Which of 10 crystals of space group I4/mmm that contain nitrogen has an electron–phonon coupling constant of 0.366, within 0.020? The electron–phonon coupling constant is calculated for one candidate at a time with PBEsol in the unnamed code.

As a starting point, the table below gives the Drude plasma energy of each candidate, taken from earlier calculations.

| candidate | Drude plasma energy (eV) |
|---|---|
| Ti2VCN2 | 5.755 |
| Hf3C2N | 5.676 |
| HfTi2CN2 | 6.228 |
| Zr3CN2 | 6.514 |
| Zr3C2N | 5.264 |
| Ti3C2N | 5.239 |
| ZrTi2N3 | 6.638 |
| Zr2HfCN2 | 6.798 |
| Zr2HfN3 | 8.021 |
| Ti3CN2 | 6.268 |

In crystals of space group I4/mmm that contain nitrogen, as earlier results show, those with a higher Drude plasma energy mostly also have a larger electron–phonon coupling constant. The search is directed accordingly.

The search begins with Zr3C2N. Its electron–phonon coupling constant is 0.393. The result lies above the target. Moving to a lower Drude plasma energy, we calculate Ti3C2N (Drude plasma energy 5.239 eV) and find 0.382. With this result, the crystal sought has been found, after two runs in total.